### Adjusting biaxial strain in the (001) plane to reach a target in-plane stress for Ta2O5 (Cmmm)

Which biaxial strain in the (001) plane gives Ta2O5 (Cmmm) an in-plane stress of 8.324 GPa, within 2.000 GPa? Each run is a PBE calculation in VASP. The available settings are -3, -1.5, +1.5 and +3 %, and no runs can be made at other values.

At -3 % the calculation gives -20.093 GPa. Current value: too low. It is known that more stretching needs more tensile stress. This points to -1.5 % as the next setting, and it gives -9.176 GPa. On a straight line through the last two runs, the target falls at about +0.9 %. The run at +1.5 %, closest to that, gives 7.667 GPa. That lies close enough to the target of 8.324 GPa, and the search stops here after three runs.